The task is to find, among 9 crystals that contain cobalt, one with a density within 0.20 g/cm³ of 10.72 g/cm³. Each candidate requires a separate r2SCAN calculation in the unnamed plane-wave code. Values of mean atomic mass, already known for all candidates, are as follows.

| candidate | structure | mean atomic mass (u) |
|---|---|---|
| TiAl4Co | Amm2 | 36 |
| CoNi2RuSi8 | R-3m | 42 |
| CoPtSiGe | Pmc2_1 | 89 |
| AlCoCuRu | P4mm | 63 |
| CoGe2 | fluorite | 68 |
| CoAg | R-3m | 83 |
| Al2Co | antifluorite | 38 |
| CoCu | CsCl type | 61 |
| CdCoO2 | P4/nmm | 51 |

Earlier results for crystals that contain cobalt show that those with a higher mean atomic mass mostly have a higher density. This guides the choice of the next candidate.

Starting with CdCoO2, the calculated density is 7.43 g/cm³. The result falls short of the target. The next candidate has a higher mean atomic mass: CoAg (83 u), giving 9.64 g/cm³. Too low. Next: CoPtSiGe, with a higher mean atomic mass (89 u). Result: 10.65 g/cm³. This crystal is the one sought, and the search ends after three runs.